Using PET-OMat-S in UPET 0.3.1, I searched for the share of Zr replaced by Hf that brings the Young's modulus of ZrN (rock salt) to 345 GPa, within 1 GPa. The settings are limited to 0, 25, 50, 75 and 100 %, so any run has to use one of them.

The search began at 0 %, with a result of 328 GPa.

Starting from the extreme setting gave a result below the target, so there was only one direction left to go. I moved to 50 %, and the result was 335 GPa.

That moved toward the target without reaching it. I continued to 100 % and got 345 GPa.

So 100 % is the setting I was looking for: it gives 345 GPa. The search ended after three runs.